The question addressed here is the strain along [1-100] under uniaxial stress needed for the volume per atom of ZrHfCN (P3m1) to reach 12.31 Å³ within 0.02 Å³. It is answered by r2SCAN calculations run in VASP 6.6.1. Calculations are available only at -2.4, -1.2, 0, +1.2 and +2.4 %.

The search starts at −2.4 %, where the result is 12.14 Å³.

It is known that stretching a crystal usually gives it more volume. Given a result that is too low, the search continued with −1.2 %, which gave 12.22 Å³.

From a linear estimate through the last two points, the target lies at about +0.1 %. The next run therefore uses 0 % and gives 12.30 Å³.

With this result inside the tolerance, the search is complete.